The question is at which thickness of a film with (11-20) faces the mean nearest-neighbour distance of ZnAlPS (R3m) comes to 2.3079 Å, within 0.0010 Å. It is settled by HSE06 calculations run in the unnamed code. Possible settings: 5.7, 9.6, 13.4 and 17.2 Å only.

Starting at 17.2 Å: 2.3123 Å. The first run used an extreme setting and gave a value that is too high, so only settings on one side remain. Next is 9.6 Å, which gives 2.2999 Å. Target bracketed by 9.6 Å and 17.2 Å. Next run at 13.4 Å, between them: 2.3080 Å. Target reached within the tolerance after three runs, so no further runs are needed.